Using VASP 6.6.1 with PBEsol, a series of runs for Sc6GaBiC2 (P4/mmm) was made to locate the strain along [001] under uniaxial stress that gives a mean nearest-neighbour distance of 2.422 Å to within 0.001 Å. Runs are restricted to 0, +1, +2 and +3 %.

At 0 %, the initial value is 2.413 Å.

Given that stretching a crystal usually moves its atoms apart, and that the value so far is too low, the next setting is +2 %. It gives 2.422 Å.

The result meets the target of 2.422 Å within the tolerance, which ends the search.